### Which biaxial strain in the (001) plane brings Si11Sn (P-4m2) to the wanted maximum zone-centre phonon frequency without LO shift?

At which biaxial strain in the (001) plane does the maximum zone-centre phonon frequency without LO shift of Si11Sn (P-4m2) come to 472.1 cm⁻¹, within 1.0 cm⁻¹? We run PET-OMat-S calculations in UPET 0.3.1 to find out. We restrict the search to 0, +1, +2 and +3 %, since the setup allows runs at these settings only.

We start at 0 % and get 493.4 cm⁻¹. At the outermost setting the first run gives a value that is too high. The remaining candidates all lie on one side, and the next run, with +1 %, gives 485.9 cm⁻¹. A linear estimate from the last two runs puts the target near +2.8 %. We run the nearest available setting, +3 %, and get 472.6 cm⁻¹. This falls within the tolerance, which completes the search in three runs.